Which of 11 elemental crystals has a shear modulus of 114.7 GPa, within 7.0 GPa? The shear modulus is calculated for one candidate at a time with optB88-vdW in CP2K 2026.2.

The volume per atom of each candidate is known from earlier calculations and is listed below.

```
candidate      volume per atom (Å³)
Sn (P6_3/mmc)                37.541
Mo (bcc)                     15.813
Si (P6_3/mmc)                20.359
Ge (P6_3/mmc)                24.227
Ta (bcc)                     18.171
Nb (bcc)                     18.280
Te (P3_121)                  35.765
Au (fcc)                     17.949
Ru (fcc)                     13.905
Ir (fcc)                     14.544
W (bcc)                      16.072
```

Earlier results for elemental crystals show that those with a larger volume per atom mostly have a lower shear modulus. This guides the choice of candidate. Au is taken first. Its shear modulus is 18.3 GPa. With the result below the target, Ru follows, having a volume per atom of 13.905 Å³, which is smaller. Its result is 183.9 GPa. From the last two results, a linear estimate suggests a volume per atom of about 15.595 Å³. The remaining candidate nearest to this is Mo (15.813 Å³), giving 115.0 GPa. That result is within the tolerance, and this crystal is therefore the one sought.